A crystal with a chosen bulk modulus among crystals of space group Cm

Aim: find which of 12 crystals of space group Cm has a bulk modulus of 110.7 GPa, within 6.0 GPa. The bulk modulus is calculated with PBE in the unnamed code, one candidate at a time. The volume per atom of every candidate is known from earlier calculations:

```
candidate     volume per atom (Å³)
TaNb2Bi3                    23.280
ScGa3In2N6                  13.603
Y2GeSnO7                    15.340
AlGa5N6                     11.570
YInB2N4                     12.843
Si2Ge4SnPb                  26.294
Al3GaIn2P6                  22.581
AlGa2InSbAs3                26.565
ScAlGa2N4                    9.892
Al2GaAs2P                   22.627
W2MoN3                      10.297
Ca2Be4As3P                  17.327
```

Earlier data on crystals of space group Cm: volume per atom and bulk modulus mostly move in opposite directions. So a larger volume per atom points to a lower bulk modulus. This guides the selection.

W2MoN3 is calculated first. The bulk modulus is 360.3 GPa. The result is too high. Next is a crystal with a larger volume per atom: AlGa2InSbAs3, with 26.565 Å³. It gives 52.8 GPa. A linear estimate places the target near a volume per atom of 23.502 Å³. The next candidate is TaNb2Bi3 (23.280 Å³), the closest of those remaining, with a result of 110.8 GPa. This crystal meets the target. The search is complete.